The question addressed was at which pressure the band gap of CdIn2Te4 (I-4) attains 0.64 eV, within 0.01 eV. It was answered by PBEsol calculations performed with the unnamed plane-wave code. Runs are available at 0, 0.9, 2.1 and 4.5 GPa only.

The first run, at 0 GPa, gave 0.80 eV.

A value above the target was obtained in the first run, which used a setting at one end of the range. The search is therefore continued on the one remaining side, with 2.1 GPa. The result is 0.75 eV.

The last step went in the right direction but not far enough. The next run was therefore made further on, at 4.5 GPa, and gave 0.64 eV.

The tolerance is met, and the search is concluded with three runs in total.